### Finding the share of S replaced by Te that gives PdPtSe2S2 (single layer) a target mean nearest-neighbour distance

For PdPtSe2S2 (single layer) we ask which share of S replaced by Te gives a mean nearest-neighbour distance of 2.3943 Å within 0.0100 Å. The answer comes from a series of PET-OMAD-S calculations carried out in UPET. We can only run the calculation at the following settings: 0, 25, 50, 75 and 100 %.

We begin with 100 %, which gives 2.4791 Å.

The first run used a setting at one end of the range, and its value came out too high. That leaves only settings on one side, so the next run uses 50 %, which gives 2.3680 Å.

The target lies between the results at 50 % and 100 %, so we try 75 %, which lies between them. It gives 2.4223 Å.

The target of 2.3943 Å falls between the results for 50 % and 75 %, but both miss it by more than the tolerance. Of the two, 50 % is closer, giving 2.3680 Å. Interpolating linearly between them, we would reach 2.3943 Å at about 62 %.

For reference, all of these runs are collected here in the order they were carried out.

```
share replaced (%)  mean nearest-neighbour distance (Å)
100                                              2.4791
50                                               2.3680
75                                               2.4223
```